At what biaxial strain in the (100) plane would the density of VInN2Cl2 (Cm) reach 4.067 g/cm³, within 0.008 g/cm³? Calculations with PBE+D3(BJ) in VASP 6.6.1 were used to find out. Only a fixed set of settings was available for the simulations: -3, -2, -1 and 0 %.

Starting at 0 %, the calculation returned 3.905 g/cm³.

With the current value too low, the search drew on a basic fact: stretching a crystal usually lowers its density. Following it, the next run was made at -2 % and gave 4.009 g/cm³.

Fitting a straight line to the last two runs gave an estimate of about -3.1 %. The closest available setting was -3 %, and it yielded 4.062 g/cm³.

This result fell within the tolerance, so no further runs were needed. In all, the search took three runs.